## Finding the biaxial strain in the (010) plane that gives AlGa2As2P (Imm2) a desired volume per atom

At which biaxial strain in the (010) plane does the volume per atom of AlGa2As2P (Imm2) come to 21.3 Å³, within 0.1 Å³? We settle this by calculations with PBEsol in ABINIT. Calculations are available only at the following settings: -3, -2, -1 and 0 %.

The first run, at 0 %, gives 21.9 Å³. With the result too high, we can rely on a simple physical fact: stretching a crystal usually gives it more volume. The setting that this suggests next is -2 %, and it gives 21.3 Å³. The result lies within the tolerance of the target value, so no further runs are needed.